Goal: a maximum zone-centre phonon frequency without LO shift of 235.53 cm⁻¹ (within 0.70 cm⁻¹) for GaCo (CsCl type), to be reached by adjusting the strain along [110] under uniaxial stress. All runs used PBE in VASP. Settings available for the runs: -3.6, -2.4, -1.2 and 0 %. Nothing in between could be run.

Started at -3.6 %. Result: 240.56 cm⁻¹. The result of the first run, made at an end of the range of settings, was too high. That left only the settings on one side. -1.2 % was tried next and gave 233.88 cm⁻¹.

Since the target fell between the runs at -3.6 % and -1.2 %, a run at -2.4 % was made next. Result: 237.34 cm⁻¹. No setting met the target of 235.53 cm⁻¹. The neighbouring settings -2.4 % and -1.2 % bracketed it, but neither result was within the tolerance. The closest was -1.2 %, with 233.88 cm⁻¹. A straight line between the two results reached the target at about -1.8 %.